# The biaxial strain in the (001) plane needed for a given volume per atom of WMo3Te4S4 (Pm)

Here I looked for the biaxial strain in the (001) plane that gives WMo3Te4S4 (Pm) a volume per atom of 20.753 Å³, allowing a deviation of 0.020 Å³. All runs used PBE+D3(BJ) in VASP 6.6.1. Keep in mind that we can only run the calculations at 0, +0.5, +1 and +1.5 %, so the answer has to be one of those settings.

At +1.5 %, the starting point, the result is 20.977 Å³. The current result is too high, and stretching a crystal usually gives it more volume. Putting those two together, the next setting to try was +1 %. It gave 20.866 Å³.

If the value changed linearly, the target would be reached near +0.49 %. So the next run is at +0.5 %, the nearest setting available, giving 20.760 Å³. That is within the tolerance, so the search stops here.